Calculations with PBEsol in GPAW are used to locate the biaxial strain in the (110) plane at which the maximum atomic spin moment of Ba2NbFeO6 (P4/mmm) equals 3.17 μB to within 0.01 μB. Runs are available only at -1.6, -0.8, 0, +0.8 and +1.6 %.

Run 1 at −0.8 %: 3.25 μB. Above target. A second point at +0.8 % is needed to see the direction and gives 3.36 μB. From the last two runs, a straight line places the target at roughly −1.96 %, so the nearest available setting, −1.6 %, is run next and gives 3.17 μB. This is within the tolerance, and the search ends.